**Screening crystals of three elements for a chosen density**

This part of the report searches 14 crystals of three elements for one with a density of 4.850 g/cm³, within 0.100 g/cm³, and the density of each candidate is calculated in turn with PBE in SIESTA.

The following table gives the mean atomic mass of each candidate, which was known before the search.

| candidate | mean atomic mass (u) |
|---|---|
| MgZnO2 (P-4m2) | 30 |
| AlBN2 (P3m1) | 16 |
| SrCa2F6 (P-3m1) | 31 |
| Rb2BrCl (P4/mmm) | 72 |
| GaIn2As3 (I-4m2) | 87 |
| NaNbO3 (cubic perovskite) | 33 |
| Ti2PI (P-6m2) | 63 |
| ScCrMo2 (P2/m) | 72 |
| VMoSe5 (I4mm) | 77 |
| MnCd4Te5 (Imm2) | 114 |
| Ga2AsP (P-4m2) | 61 |
| Ga4SbAs3 (P-43m) | 78 |
| Y2Sc3N5 (I4/mmm) | 38 |
| ScTaO4 (P2/c) | 48 |

Previous results for crystals of three elements reveal a tendency for a higher mean atomic mass to accompany a higher density, and the candidates were chosen with this in mind.

The search begins with MgZnO2, for which the calculation gives 4.082 g/cm³. Because the last result is too low, ScTaO4 was taken next, as its mean atomic mass of 48 u is higher, and the calculation gives 6.731 g/cm³. From a linear estimate based on the last two results, the target lies at a mean atomic mass of about 35 u. I therefore chose NaNbO3, the nearest remaining candidate with 33 u, which gives 4.314 g/cm³. The last two results give a straight line that reaches the target at a mean atomic mass of roughly 36 u, and Y2Sc3N5, whose mean atomic mass of 38 u is nearest among those left, gives 4.901 g/cm³. This value is sufficiently close to the target, so this crystal is the one the search was aiming for.